Calculations with PET-OMAD-S in UPET 0.3.1 are used to find the share of F replaced by Br at which KF (rock salt) has a lattice parameter a of 5.3059 Å, to within 0.0600 Å. Calculations are available for 0, 25, 50, 75 and 100 % only.

The first calculation, at 75 %, results in 6.3601 Å. With the value too high and only one run available, the direction is unknown. A second run is therefore made at 25 %, giving 5.8083 Å.

Since the last step fell short, the setting is moved further in the same direction, to 0 %. This yields 5.3094 Å. The target is thus met within the tolerance after three runs.

The complete sequence of runs is given in the table below.

```
share replaced (%)   a (Å)
75                  6.3601
25                  5.8083
0                   5.3094
```